## Search over biaxial strain in the (0001) plane for a wanted density of WMo3N4 (P-3m1)

Runs with PET-OMAD-S in UPET 0.3.1 were made to find the biaxial strain in the (0001) plane at which WMo3N4 (P-3m1) had a density of 11.05 g/cm³, within 0.03 g/cm³. Runs were possible only at the following settings: -2, -1, 0, +1 and +2 %.

A first calculation was made at 0 %. The result was 11.10 g/cm³.

At this point the result was too high. It is known that stretching a crystal usually lowers its density. The search therefore moved to +2 %, which gave 10.82 g/cm³.

Since the target fell between the values at 0 % and +2 %, +1 % was chosen next. It gave 10.96 g/cm³.

Between the neighbouring settings 0 % and +1 % the result crossed the target of 11.05 g/cm³, but neither setting gave a value within the tolerance, so no setting was found. The closest was 0 % at 11.10 g/cm³. On a straight line between the two results, the target was reached at about +0.4 %.